Which biaxial strain in the (10-10) plane gives In4CoAu (R-3m) a density of 8.660 g/cm³, within 0.020 g/cm³? This is determined with PBE in VASP. The available settings are limited to -2.4, -1.2, 0, +1.2 and +2.4 %.

At 0 % the result is 8.884 g/cm³. The value so far is too high. Since stretching a crystal usually lowers its density, the next run uses +1.2 %, which gives 8.773 g/cm³. A linear estimate through the last two results gives about +2.4 %. Nearest available is +2.4 %: 8.663 g/cm³. That is close enough to the target, so the search stops here.